Which of 10 crystals of space group Cmcm that contain cobalt has a formation energy of −0.51 eV/atom, within 0.10 eV/atom? Candidates are calculated one at a time with PBE+U in VASP 6.6.1.

The table gives the known mean atomic mass for every candidate.

```
candidate,mean atomic mass (u)
Tl2CoF5,70.3
Eu3GaCo3,100.3
TiCo2O5,30.7
CoCuAsO4,37.3
GdGa3Co2,80.7
RbCoSnF7,39.6
GaCoF5,31.9
Gd2Zn9Co3,77.1
CrCoCuO4,34.1
InCoF5,38.4
```

Earlier results are available for crystals of space group Cmcm that contain cobalt. They show that the formation energy mostly rises with the mean atomic mass, so a higher mean atomic mass points to a higher formation energy. This guides the selection.

The first calculation, for CoCuAsO4, gives −1.33 eV/atom. Too low a result calls for a higher mean atomic mass. The candidate Tl2CoF5, at 70.3 u, gives −2.17 eV/atom. Tl2CoF5 does not follow the rule of thumb, as its result moved away from the target. Other factors besides the mean atomic mass play a role. Since the value is too low, GdGa3Co2 is taken next for its higher mean atomic mass of 80.7 u. The result is −0.44 eV/atom. This value is within the tolerance. The search ends with this crystal, after three runs.